Shear strain between [110] and [001] as a control on the mean nearest-neighbour distance of Al2GaInN4 (P-42m)

The task is to find the shear strain between [110] and [001] at which the mean nearest-neighbour distance of Al2GaInN4 (P-42m) reaches 1.9396 Å, within 0.0007 Å, using PBEsol calculations in the unnamed code. The available settings were limited to 0, +2.25, +4.5 and +6.75 %.

A first run is made at 0 % and gives 1.9446 Å.
A value above the target came from the very first run, which used an extreme setting. Only the settings on the opposite side are left, and +4.5 % is tried next, giving 1.9344 Å.
Linear estimation from the last two runs gives about +2.2 %. At +2.25 %, the closest setting available, the result is 1.9393 Å.
That result lies close enough to 1.9396 Å, so no further run is needed.

The complete set of runs, in the order in which they were made, is given in the table below.

| strain (%) | mean nearest-neighbour distance (Å) |
|---|---|
| 0 | 1.9446 |
| 4.5 | 1.9344 |
| 2.25 | 1.9393 |